## Determination of the pressure that yields a target mean nearest-neighbour distance in ScTaGe2O6 (Fm-3m)

We determine the pressure at which the mean nearest-neighbour distance of ScTaGe2O6 (Fm-3m) reaches 2.1553 Å to within 0.0030 Å, using PBE calculations performed with Quantum ESPRESSO 7.5. Calculations could be carried out only at 0, 4, 8, 12 and 16 GPa.

At 12 GPa, the first result is 2.1142 Å. The value obtained so far is too low. Since pressure usually brings the atoms closer together, the next run used 8 GPa, which gave 2.1263 Å. From a linear estimate through the last two points, the target is expected near -1.6 GPa. We therefore run at 0 GPa, the closest available setting, and obtain 2.1540 Å. With this result inside the tolerance, the search is complete after three runs in total.